**The mean nearest-neighbour distance of ZrSi2GeO8 (P3) as a function of pressure**

Goal: a mean nearest-neighbour distance of 1.645 Å for ZrSi2GeO8 (P3), within 0.001 Å, by choice of pressure. The runs are done with r2SCAN in VASP. Only the settings 0, 2, 4 and 8 GPa are available for runs.

We start at 0 GPa and obtain 1.653 Å. It is known that pressure usually brings the atoms closer together. The value so far is too high, so the next run uses 4 GPa, with a result of 1.645 Å. The result lies within the tolerance, and the target of 1.645 Å is met after two runs.